The search looks among 16 crystals that contain tellurium for one with a band gap of 1.90 eV, to within 0.07 eV. Candidates are calculated one after the other with PBE+D3 in CP2K 2026.2. All structures used here had previously been relaxed with PBE. Below, each candidate is listed with its mean atomic mass, which is known beforehand.

```
candidate      structure  mean atomic mass (u)
Zn5Cd2Te6S           R3m                    96
MgZn3Te2S2          P3m1                    67
CuBiTeSe          Pmc2_1                   120
ZnHgPbTe3           P3m1                   143
MgTe         zinc blende                    76
Sb4Te3Se3           C2/m                   111
Zn5Hg2Te6S           R3m                   109
Ca2SnTeO6           C2/m                    42
ZnCdTeSe             R3m                    96
ZnCdTeSe            Pmm2                    96
MgZnHgTe3           P3m1                   112
TeO2          P2_12_12_1                    53
Cd5Te2Se2S           R3m                   101
Mg2Zn5Te6S           R3m                    84
Cd6Te5Se            P31m                   116
Zn2Cd2TeSe3         Fmm2                    90
```

Earlier results for crystals that contain tellurium show that those with a higher mean atomic mass mostly have a smaller band gap. This guides the choice of the next candidate.

Starting with CuBiTeSe, the band gap comes out at 0.00 eV. Since the value is too low, the search turns to a lower mean atomic mass, choosing TeO2 (53 u). It gives 2.85 eV. A linear estimate places the target at a mean atomic mass of about 75 u. The nearest candidate still available is MgTe, with 76 u, and its result is 1.87 eV. This is the crystal the search was looking for, found after three runs.